Our task is to find, among 15 crystals of space group I4/mmm that contain tellurium, a crystal whose volume per atom is 25.4 Å³, within 0.7 Å³. Each candidate is calculated in turn with r2SCAN, using VASP. The following table gives the mean atomic mass of all candidates, known before the search begins.

| candidate | mean atomic mass (u) |
|---|---|
| CdPb2Te2Se | 143.5 |
| Ag2Sb2Te3Se | 115.1 |
| MgPb2Te2Se | 128.8 |
| Ag2Te | 114.4 |
| Al2TeO2 | 42.7 |
| Eu2HgTe2Se | 139.8 |
| Sc2TeO2 | 49.9 |
| Pb5Te4Se | 162.5 |
| InPb4Te5 | 158.2 |
| Ga2TeS2 | 66.2 |
| HgSn2Te2Se | 128.7 |
| Sn4PbTe4S | 122.5 |
| Cu2Pt2Te3S | 116.5 |
| Pb3Te2Se | 159.3 |
| AgTeSe2 | 98.4 |

Earlier results for crystals of space group I4/mmm that contain tellurium show that those with a higher mean atomic mass mostly have a larger volume per atom. We use this to guide the choice.

The first candidate is Pb3Te2Se, and its volume per atom comes out as 33.2 Å³.

The value lies above the target. Moving to a lower mean atomic mass, we calculate Ag2Sb2Te3Se, whose mean atomic mass is 115.1 u, and get 27.0 Å³.

Joining the last two results by a straight line, we expect the target at a mean atomic mass near 103.7 u. The closest remaining candidate is AgTeSe2 (98.4 u), which gives 23.5 Å³.

A linear estimate from the last two results points to a mean atomic mass of about 107.5 u. Of those left, Ag2Te is nearest at 114.4 u. It gives 25.0 Å³.

This is the crystal we were looking for, and the search ends here after four runs.